### Searching crystals that contain scandium for a chosen effective hole mass

In this example we search 12 crystals that contain scandium for one with an effective hole mass of 2.69 mₑ, within 0.07 mₑ. Each candidate's effective hole mass is calculated in turn with PBE in SIESTA 5.4.2. Earlier calculations give the minimum direct gap for every candidate, as shown here.

```
candidate   structure  minimum direct gap (eV)
ScAlGaInO6         R3                      2.9
ScInN2          I-42d                      2.3
ScGaBN3          P3m1                      2.3
ScAl2GaS6          R3                      1.9
ScGaIn2O6          R3                      2.3
ScTaO4         P2_1/c                      3.6
CaSc2SnO6         R-3                      3.7
LaScO3           P3m1                      3.6
Sc4AlIn2N7        R3m                      1.7
YSc2Ga3N6          Cm                      1.0
ScTaO4           Cmmm                      2.5
ScGaN2           P3m1                      2.2
```

For crystals that contain scandium, earlier results suggest that the effective hole mass is mostly larger where the minimum direct gap is larger. This is our guide in choosing the next candidate.

We start with ScAl2GaS6, whose effective hole mass comes out as 0.85 mₑ. The result is below the target, so the next candidate should have a larger minimum direct gap. We choose CaSc2SnO6, with 3.7 eV, and get 2.70 mₑ. The result is near enough to 2.69 mₑ, and this crystal is the one we wanted.